At which biaxial strain in the (001) plane does the in-plane stress of GeNi2O4 (spinel) come to 4.31 GPa, within 0.40 GPa? I tried to answer this with rigid-ion Morse calculations in LAMMPS. I could only run the calculations at -1.6, -0.8, +0.8 and +1.6 %, so the answer has to come from those settings.

I started at −1.6 % and got −4.88 GPa. So far the value was too low. It is well established that more stretching needs more tensile stress, so the next setting to try was −0.8 %, and it gave −2.33 GPa. A straight line through the last two runs reaches the target at about +1.28 %. The nearest setting available is +1.6 %, and it gives 4.10 GPa. That is close enough to the target of 4.31 GPa, so the search ends after three runs.